We now ask which of 10 tin-doped crystals that contain nitrogen has a change in volume per atom of 2.80 %, within 0.06 %. The change in volume per atom is calculated with SevenNet-l3i5 in SevenNet 0.13.0, one candidate at a time.

Earlier calculations provide the distance to the site's neighbours of every candidate, which we collect here.

```
candidate,crystal structure,defect,mean distance to neighbours (Å)
HfTi3C2N2,P4/mmm,"Sn-doped, cell of 32 atoms",2.2697
Hf2TiN3,I4/mmm,"Sn-doped, cell of 30 atoms",2.3664
TiNb3N4,P-6m2,"Sn-doped, cell of 32 atoms",2.3047
Al5GaN6,Cm,"Sn-doped, cell of 24 atoms",2.1604
ScAlGa2N4,P-42m,"Sn-doped, cell of 32 atoms",2.1257
Al2AsN,Cm,"Sn-doped, cell of 32 atoms",2.2335
Sc2AlInN4,P2/m,"Sn-doped, cell of 32 atoms",2.2655
Y2Sc2InN5,R3m,"Sn-doped, cell of 40 atoms",2.2857
Hf2TaNbN4,P-6m2,"Sn-doped, cell of 32 atoms",2.4103
Ga2B3N5,Cm,"Sn-doped, cell of 30 atoms",2.0322
```

In earlier results for tin-doped crystals that contain nitrogen, crystals whose distance to the site's neighbours is larger mostly have a change in volume per atom that is smaller. This gives us a reasonable order in which to try the candidates. We begin with Sn-doped Hf2TaNbN4, which gives 1.28 %. Since the value is too low, the next candidate should have a smaller distance to the site's neighbours. We take Sn-doped Sc2AlInN4, with 2.2655 Å, which gives 2.32 %. The last two results give a linear estimate. The target should lie at a distance to the site's neighbours of about 2.1987 Å. Among those left, Sn-doped Al2AsN is closest at 2.2335 Å. It yields 1.72 %. Against our rule of thumb, Sn-doped Al2AsN takes us away from the target. Other factors besides the distance to the site's neighbours must matter, and we proceed with the search. We are below the target, and a crystal with a smaller distance to the site's neighbours comes next: Sn-doped ScAlGa2N4, at 2.1257 Å. Its result is 2.79 %. That matches the target of 2.80 %, so this is the crystal we wanted, and the search is complete after four runs.